Using CP2K 2026.2 at the PBE+D3 level, we search for the biaxial strain in the (0001) plane at which Sb (R-3m) attains a volume per atom of 31.092 Å³, to within 0.070 Å³. The settings considered here are limited to -2.4, -1.2, 0, +1.2 and +2.4 %.

A first run is performed at +2.4 % and gives 32.218 Å³.

The present value is too high. Because stretching a crystal usually gives it more volume, the appropriate next setting is 0 %, and this yields 31.447 Å³.

From a linear estimate through the last two points, the target should lie at roughly -1.1 %. At -1.2 %, the closest available setting, we obtain 31.071 Å³.

Agreement with 31.092 Å³ is thus achieved within the tolerance, concluding the search after three runs.